The following question is considered: at which biaxial strain in the (0001) plane is a band gap of 4.061 eV obtained for BN (P6_3/mmc), within 0.020 eV? It is answered by calculations with MS2 in VASP. Relaxation of the crystal structures had been carried out with r2SCAN+rVV10 before the present calculations were made. The settings open to calculation are restricted to -4.5, -3, -1.5 and 0 %.

The starting point is −3 %, for which 4.176 eV is found. This exceeds the target, but one run alone does not reveal how the value responds to the setting. A second run at 0 % gives 3.947 eV.

A straight line drawn through the last two points meets the target at about −1.5 %. The next run is carried out at the nearest available setting, −1.5 %, with the result 4.062 eV. With this result the target of 4.061 eV is reached within the tolerance, and the search is ended.